Which of 15 crystals of space group P3m1 reaches a band gap of 0.58 eV, to within 0.05 eV? Candidates are calculated in turn with WC in Elk. The calculations rest on structures relaxed earlier with r2SCAN.

For all candidates, the mean atomic mass is available beforehand:

| candidate | mean atomic mass (u) |
|---|---|
| AlInSbP | 73.63 |
| Cd5PbSe3S3 | 91.86 |
| AlInBiP | 95.44 |
| InB2As2P | 52.88 |
| InCuSnBi | 126.51 |
| Cd3Se2S | 87.87 |
| Cd2SeS | 83.96 |
| Zr2Cu3Ag | 80.16 |
| AlInAsP | 61.92 |
| Zn3Se2S | 64.36 |
| InAlN2 | 42.45 |
| AlInP2 | 50.94 |
| AlInAs2 | 72.91 |
| Al3Bi2As | 95.64 |
| Al3SbAs2 | 58.76 |

For crystals of space group P3m1, earlier results link a higher mean atomic mass with a smaller band gap in most cases, which indicates where to look next.

The first candidate is AlInAsP, with a band gap of 1.09 eV.

The value is too high, which points to a higher mean atomic mass. The next candidate, Cd2SeS at 83.96 u, gives 0.59 eV.

The search therefore ends here, with this crystal as the one sought.